Finding the biaxial strain in the (001) plane that gives LaPd3 (Cu3Au type) a target Drude plasma energy

The goal is a Drude plasma energy of 4.62 eV, within 0.01 eV, for LaPd3 (Cu3Au type), and the setting we vary is the biaxial strain in the (001) plane. All runs use PBEsol in the unnamed code. Because runs can only be done at -3.6, -2.4, -1.2 and 0 %, the question has to be settled at one of these settings.

The first run, at −3.6 %, gives 4.67 eV.

Since the extreme setting we began with gave a value that was too high, the search could only proceed in one direction. Running −2.4 % next gave 4.62 eV. This meets the tolerance, and the search is finished.